Which of these 11 crystals that contain manganese has a mean nearest-neighbour distance of 2.4788 Å, within 0.0300 Å? The mean nearest-neighbour distance is calculated with MACE-MPA-0+D3(BJ) in MACE 0.3.16, one candidate at a time.

For every candidate, the mean atomic mass is known in advance. Here it is:

```
candidate          mean atomic mass (u)
BaMnO3 (R-3m)                        48
K2MnF4 (I4/mmm)                      30
NaMnO2 (P-1)                         27
Cs2MnF4 (I4/mmm)                     57
MnCdS2 (Cm)                          58
MnCdSe2 (Cm)                         81
MnCdTe2 (Cm)                        106
MnBi2Te2Se2 (R3m)                   127
Mn2CuBiSe4 (Cm)                      87
BaMnO3 (P6_3/mmc)                    48
Ca3MnO4 (C2/m)                       30
```

The choice here is guided by earlier results for crystals that contain manganese, where a higher mean atomic mass has mostly come with a larger mean nearest-neighbour distance.

1. The first crystal calculated is BaMnO3 (P6_3/mmc). Its mean nearest-neighbour distance is 2.1224 Å.
2. Too low. Moving to a higher mean atomic mass, the next choice is Mn2CuBiSe4 (87 u), which yields 2.4758 Å.

This crystal is within the tolerance, and the search is complete.